The aim was to find the pressure at which the density of TaAlO4 (P-4m2) came to 7.51 g/cm³, within 0.01 g/cm³. The runs used MACE-MPA-0 in MACE 0.3.16. Only a fixed set of settings was available for the simulations: 0, 1.5, 3, 4.5 and 6 GPa.

At 0 GPa, the starting point, the result was 7.39 g/cm³. With the current value too low, the search drew on a basic fact: pressure raises the density. Following it, the next run was made at 1.5 GPa and gave 7.45 g/cm³. A straight line through the last two runs reached the target at about 3.0 GPa. The nearest available setting was 3 GPa, which gave 7.52 g/cm³. This result fell within the tolerance, so no further runs were needed. In all, the search took three runs.